The band gap of AlAgO2 (P6_3/mmc) was to be brought to 1.908 eV, within 0.020 eV, by choosing the strain along [0001] under uniaxial stress. Each run used r2SCAN in the unnamed plane-wave code. Runs were possible only at 0, +1, +2 and +3 %.

The search started at +2 %, which gave 1.699 eV.

Too low, but one point did not fix the direction. A second run at +3 % gave 1.598 eV.

A straight line through the last two runs reached the target at about -0.1 %. The nearest available setting, 0 %, gave 1.903 eV.

As this lay within the tolerance, the search stopped here, having used three runs.